Screening films with (110) faces by electron affinity

Candidates: 12 films with (110) faces. Target electron affinity: 2.151 eV, within 0.100 eV. Method: r2SCAN in GPAW 26.7.0, one candidate at a time.

Earlier calculations give the band gap of each candidate:

| candidate | crystal structure | film | band gap (eV) |
|---|---|---|---|
| PbS(110) | rock salt | 10.4 Å | 0.213 |
| SrS(110) | rock salt | 12.7 Å | 2.589 |
| TiCoBi(110) | half-Heusler | 4.2 Å | 0.246 |
| AlPO4(110) | C222_1 | 5.1 Å | 6.599 |
| InAgSe2(110) | I-42d | 4.3 Å | 2.228 |
| TaAlO4(110) | I4_1md | 4.6 Å | 4.441 |
| GeO2(110) | I-42d | 5.4 Å | 2.994 |
| RbBr(110) | rock salt | 12.4 Å | 4.424 |
| InSb(110) | zinc blende | 11.5 Å | 0.847 |
| ZnSnAs2(110) | I-42d | 6.2 Å | 0.273 |
| CsYHgSe3(110) | Cmcm | 8.1 Å | 2.607 |
| CdSe(110) | zinc blende | 8.6 Å | 1.757 |

Earlier results cover films with (110) faces. In these, the electron affinity is mostly smaller where the band gap is larger. The search uses this as a guide. The opening candidate, InSb(110), yields 3.904 eV. The result exceeds the target. So the search moves to a larger band gap, picking GeO2(110) (2.994 eV). The result is 5.361 eV. GeO2(110) breaks the rule of thumb. Its result lies further from the target. So the band gap is not all that counts. Being above the target, the result calls for a larger band gap. The next candidate, TaAlO4(110) at 4.441 eV, gives 3.883 eV. A straight line through the last two results points to a band gap of roughly 6.137 eV. Among those left, AlPO4(110) is nearest with 6.599 eV. Its result is 2.219 eV. This is the crystal sought. The search ends.